We're looking through 11 crystals that contain magnesium for an effective electron mass of 0.284 mₑ, with a tolerance of 0.020 mₑ. The effective electron mass of each candidate is calculated with PBE in VASP 6.6.1 as we go.

We can write down the band gap for each candidate, since earlier calculations already give it:

| candidate | structure | band gap (eV) |
|---|---|---|
| Mg2Zn2Cd2Se5S | P3m1 | 1.0 |
| Mg2ZrTiO6 | I4/m | 2.5 |
| Mg4Al6SO12 | I-43m | 4.1 |
| MgZnO2 | Pmmn | 1.9 |
| MgPb2SeS2 | Imm2 | 0.7 |
| YMg4NbO8 | I-4 | 3.1 |
| Mg2Sn3O8 | P6_3mc | 2.0 |
| KMgF3 | cubic perovskite | 7.0 |
| BaSrMg4Bi4 | P-3m1 | 0.4 |
| Mg2CdHgSe4 | Pmm2 | 0.9 |
| MgCdC2O6 | R-3 | 3.5 |

We can lean on earlier results here. For crystals that contain magnesium, a larger band gap mostly comes with a larger effective electron mass.

The first candidate is Mg2ZrTiO6, and it gives 0.354 mₑ. That is too high, so a crystal with a smaller band gap comes next: MgZnO2, with a band gap of 1.9 eV. It gives 0.254 mₑ. A straight line through the last two results puts the target at a band gap of about 2.1 eV. Of the candidates left, Mg2Sn3O8 is nearest, at 2.0 eV, and gives 0.276 mₑ. So the search is over, since this crystal is the one being looked for.